The task is to find which of 13 crystals that contain bismuth has a band gap of 1.38 eV, within 0.20 eV. The band gap is calculated for one candidate at a time, with HSE06 in VASP.

Previous calculations provide the mean nearest-neighbour distance of all candidates. The table below lists them.

```
candidate	structure	mean nearest-neighbour distance (Å)
Li3BiO4	I-43m	2.003
InCdBiTe	R3m	2.878
Ga4BiAs3	P-43m	2.510
Sr2RuBiO6	Fm-3m	2.170
BiVO4	I4_1/amd	1.820
Ca8Bi3AsO2	Amm2	2.674
SrBiAsS6	P312	2.452
Cs2AgBiBr6	Fm-3m	3.089
Bi3As5Te6	Pm	2.758
YBiO3	P3m1	2.290
BiTe	rock salt	3.211
TaVBi2O8	P2/c	1.872
NaBeBi	P6_3/mmc	2.772
```

The choice of candidates is guided by earlier results. For crystals that contain bismuth, those with a larger mean nearest-neighbour distance mostly have a smaller band gap.

TaVBi2O8 is calculated first. It gives 3.90 eV.

The target is lower than this. A larger mean nearest-neighbour distance is needed. Ca8Bi3AsO2, with 2.674 Å, yields 1.65 eV.

A straight line through the last two results puts the target at a mean nearest-neighbour distance of about 2.770 Å. Among the remaining candidates, NaBeBi comes nearest, at 2.772 Å. It gives 1.29 eV.

This value is close enough to the target. No further crystal is checked.